# Matching a wanted density of states at the Fermi level across crystals that contain barium

Which of 9 crystals that contain barium has a density of states at the Fermi level of 0.23 states/eV per atom, within 0.02 states/eV per atom? The density of states at the Fermi level is calculated with PBE in SIESTA 5.4.2, one candidate at a time. Previous calculations supply the volume per atom for all candidates. They are collected in the following table.

\begin{tabular}{lr}
\hline
candidate & volume per atom (Å³) \\
\hline
BaReO3 (P6\_3/mmc) & 15.519 \\
BaGa2 (P6/mmm) & 29.578 \\
BaNi2As2 (I4/mmm) & 20.335 \\
BaSnTeO2 (P4/mmm) & 23.130 \\
Ba2CuTe3 (P-6) & 47.972 \\
BaGe (Cmcm) & 33.955 \\
BaSnSeO2 (P4/mmm) & 20.275 \\
BaSnSO2 (P4/mmm) & 18.762 \\
Ba2TiRuO6 (Fm-3m) & 13.062 \\
\hline
\end{tabular}

Earlier results hold a useful trend for crystals that contain barium. Their densities of states at the Fermi level mostly rise with their volumes per atom, so a larger volume per atom points to a higher density of states at the Fermi level, and this guides the choice.

For the first candidate, BaSnSO2, the result is 0.17 states/eV per atom. Below the target: the next choice is BaSnSeO2, with a larger volume per atom of 20.275 Å³, giving 0.25 states/eV per atom. That meets the tolerance. The search ends here after two runs.